Among 12 point defects in crystals that contain selenium, we look for one with a change in volume per atom of 4.372 % ± 0.100 %. Candidates are calculated one by one with PBE+D3(BJ) in VASP 6.6.1. The table lists the distance to the site's neighbours of each candidate, taken from earlier calculations.

| candidate | crystal structure | defect | mean distance to neighbours (Å) |
|---|---|---|---|
| Hf3SeS5 | P3m1 | 20% Bi | 3.110 |
| Mo2TeSe3 | P-3m1 | Br-doped, cell of 36 atoms | 2.611 |
| MoSeS | P-3m1 | Re-doped, −3% biaxial strain in the (0001) plane, cell of 24 atoms | 2.449 |
| ZrTeSe | P-3m1 | Cl-doped, cell of 24 atoms | 2.688 |
| Hf2Sn2Se5S3 | Pm | Cl-doped, cell of 24 atoms | 2.746 |
| ZrSnSe4 | P2/m | In-doped, cell of 24 atoms | 2.781 |
| NbWSe2S2 | P-6m2 | Te-doped, cell of 24 atoms | 2.713 |
| W2SeS3 | P3m1 | 8.33% V | 2.408 |
| Se | P3_221 | Cl-doped, cell of 27 atoms | 2.844 |
| PtSn3Se2S6 | Cm | Cl-doped, cell of 24 atoms | 2.729 |
| WMo3Se4S4 | R3m | P-doped, cell of 24 atoms | 2.415 |
| Mo4TeSe3S4 | P3m1 | In-doped, cell of 36 atoms | 2.839 |

In earlier results on point defects in crystals that contain selenium, the change in volume per atom was mostly larger for those with a larger distance to the site's neighbours. This trend guides the choice. The search starts with Cl-doped Se, which yields -0.697 %. The value is too low. Moving to a larger distance to the site's neighbours, we take Hf3SeS5 with 20% Bi, whose distance to the site's neighbours is 3.110 Å, and obtain 4.412 %. That matches the target of 4.372 %, and the search among the crystals stops here.